We now seek, among 11 crystals of space group Amm2, a crystal with an effective hole mass of 1.75 mₑ, allowing 0.05 mₑ. The effective hole mass is obtained with PBE in SIESTA for one candidate after another. A word on the structures: they were relaxed with r2SCAN before the calculations reported here. For each candidate, the minimum direct gap is already known from previous calculations, and the table below gathers them.

```json
[
  {"candidate": "ScTaPb2O6", "minimum direct gap (eV)": 2.89},
  {"candidate": "ScTaSn2O6", "minimum direct gap (eV)": 2.51},
  {"candidate": "KLaHf2O6", "minimum direct gap (eV)": 3.73},
  {"candidate": "NaLaZr2O6", "minimum direct gap (eV)": 3.63},
  {"candidate": "Ba2ScTaO6", "minimum direct gap (eV)": 1.65},
  {"candidate": "RbScHf2O6", "minimum direct gap (eV)": 3.62},
  {"candidate": "ScTaGe2O6", "minimum direct gap (eV)": 3.07},
  {"candidate": "CsScHf2O6", "minimum direct gap (eV)": 3.66},
  {"candidate": "KHf2BiO6", "minimum direct gap (eV)": 3.90},
  {"candidate": "NaScHf2O6", "minimum direct gap (eV)": 3.59},
  {"candidate": "Hf2SnPbO6", "minimum direct gap (eV)": 2.44}
]
```

For crystals of space group Amm2, previous results indicate that the minimum direct gap and the effective hole mass tend to rise together, those with a larger minimum direct gap mostly having a larger effective hole mass. We use this to pick candidates.

The search starts with ScTaPb2O6. Its effective hole mass is 0.60 mₑ. Since the value is too low, the next candidate is KHf2BiO6, with a larger minimum direct gap of 3.90 eV. Its result is 1.77 mₑ. Since the result is within the tolerance, the search has found its crystal.